Search for the strain along [1-100] under uniaxial stress that gives GaAlN2 (P3m1) a target band gap

The question is at which strain along [1-100] under uniaxial stress the band gap of GaAlN2 (P3m1) reaches 2.73 eV, within 0.01 eV. Calculations with WC in PySCF answer it. The geometries come from a prior relaxation with PBEsol. No runs can be made at settings other than 0, +0.5, +1 and +1.5 %.

Run 1: 0 %. Result: 2.79 eV. The first run used a setting at one end of the range. Its result was too high. Only settings on one side now remain. The next run uses +0.5 %. It gives 2.76 eV. Drawing a straight line through the last two runs puts the target at about +1.00 %. The run is made at +1 %, as close as possible. It gives 2.73 eV. This lies within the tolerance. The search ends after three runs.